The aim here is to find the pressure at which the basal-plane Drude plasma energy of CuAu (P4/mmm) comes to 8.342 eV, within 0.007 eV. Each step is a PBEsol calculation run in the unnamed code. Calculations are available only at 0, 5, 10 and 20 GPa, so the answer has to be one of these settings.

We begin at 0 GPa and obtain 8.211 eV. 10 GPa comes next, because the first run sat at an extreme of the range and fell short. It gives 8.227 eV. Still short of the target, we push on to 20 GPa, where the result is 8.345 eV. This lies within the tolerance, so 8.342 eV counts as reached after three runs in total.